# Which pressure gives CO2 (P6_222) the wanted mean nearest-neighbour distance

AM05 calculations in VASP 6.6.1 are used to find the pressure that gives CO2 (P6_222) a mean nearest-neighbour distance of 1.379 Å. A result within 0.001 Å counts as a match. Calculations can be run at 0, 3, 6, 9 and 12 GPa and at no other settings.

The search starts at 0 GPa. The result there is 1.388 Å.

So far the result is too high. Since pressure usually brings the atoms closer together, the search moves to 3 GPa. The value there is 1.384 Å.

By a straight line through the last two results, the target lies at about 6.7 GPa. 6 GPa is the nearest setting that can be used. It gives 1.379 Å.

That is within the allowed distance from 1.379 Å. The search is complete.